# Picking one crystal from crystals that contain oxygen by its band gap

Using r2SCAN0 in the unnamed plane-wave code, candidates from 11 crystals that contain oxygen are calculated in turn to find a band gap of 7.77 eV, within 0.10 eV. These calculations use structures previously relaxed with PBEsol. Known mean atomic mass of each candidate:

| candidate | mean atomic mass (u) |
|---|---|
| Ba2TiSnO6 (Amm2) | 53.7 |
| AlGa2InO6 (R3) | 37.7 |
| Sr2TiSnO6 (Fm-3m) | 43.8 |
| ScAlGaInO6 (R3) | 35.2 |
| Y2O3 (R-3c) | 45.2 |
| KClO3 (P2_1/m) | 24.5 |
| Sc2Zr2O7 (Fd-3m) | 34.9 |
| Ba2ZrTiO6 (Amm2) | 51.0 |
| Na3VO4 (I-42m) | 23.0 |
| Li6AsPO8 (Pm) | 17.2 |
| Ce3ZrO8 (C2/c) | 53.3 |

Among crystals that contain oxygen, a higher mean atomic mass has mostly gone with a smaller band gap in earlier results, so that guides which candidate to try.

1. Starting with Ce3ZrO8: 4.59 eV.
2. To raise the result, the next crystal has a lower mean atomic mass: Na3VO4, at 23.0 u. Its calculation gives 6.61 eV.
3. That is below the target, so the next candidate should have a lower mean atomic mass: Li6AsPO8, whose mean atomic mass is 17.2 u. It gives 7.75 eV.

That matches the target of 7.77 eV within the tolerance. Search done after three runs.